Calculations with PBE in Quantum ESPRESSO are used to find at which pressure the mean nearest-neighbour distance of PbSe (rock salt) comes to 3.03 Å, within 0.01 Å. Runs could be performed at 0, 2, 4, 6 and 8 GPa and at no other settings.

A first calculation at 8 GPa gives 2.97 Å. The value so far was too low. Since pressure usually brings the atoms closer together, the next run moved to 4 GPa, which gave 3.03 Å. Since this is within the tolerance of the target value, the search was complete after two runs.